The aim here is to find the strain along [0001] under uniaxial stress at which the minimum direct gap of ZnO (wurtzite) comes to 0.657 eV, within 0.004 eV. Each step is a PBE calculation run in VASP 6.6.1. Calculations are available only at -1.2, 0, +1.2 and +2.4 %, so the answer has to be one of these settings.

At 0 %, the starting point, the result is 0.718 eV. We are above the target, but one result is not enough to fix the direction. A run at +1.2 % gives 0.689 eV.

A linear estimate based on the last two results gives about +2.5 %. The closest setting available is +2.4 %, and there the result is 0.656 eV. The result is therefore acceptable and no further runs are needed.

The runs described above are listed below in the order in which they were carried out.

| strain (%) | minimum direct gap (eV) |
|---|---|
| 0 | 0.718 |
| 1.2 | 0.689 |
| 2.4 | 0.656 |